Finding the pressure that gives LaScO3 (P3m1) a chosen minimum direct gap

The minimum direct gap of LaScO3 (P3m1) is to be brought to 3.910 eV, within 0.009 eV, by varying the pressure. Each run is a PBE calculation in FLEUR MaX-R8.1. Relaxation of the structures was done first, with PBEsol. Runs are possible only at the following settings: 0, 3, 6 and 12 GPa.

Starting at 0 GPa, the result is 3.823 eV. An extreme setting was tried first, and its value is too low. The search therefore moves to the remaining side, starting with 3 GPa, which yields 3.910 eV. This lies within the tolerance of the target, so no further run is needed. Total: two runs.